At which pressure does the volume per atom of TeO2 (fluorite) reach 12.65 Å³, within 0.03 Å³? This is determined here through PBEsol calculations in the unnamed plane-wave code. The admissible settings are limited to -2, -1, 0, 1.8, 4.2, 9, 18, 30, 45 and 60 GPa.

The first run, at 0 GPa, gives 12.57 Å³. At this stage the result is too low. It is known that pressure lowers the volume per atom. The search therefore moves to -2 GPa, where the value is 12.72 Å³. A linear estimate from the last two results places the target near -1.1 GPa. At -1 GPa, the closest setting available, the value is 12.64 Å³. This meets the target within the tolerance. The search concludes after three runs.

All runs are summarised in the following table in chronological order.

| pressure (GPa) | volume per atom (Å³) |
|---|---|
| 0 | 12.57 |
| -2 | 12.72 |
| -1 | 12.64 |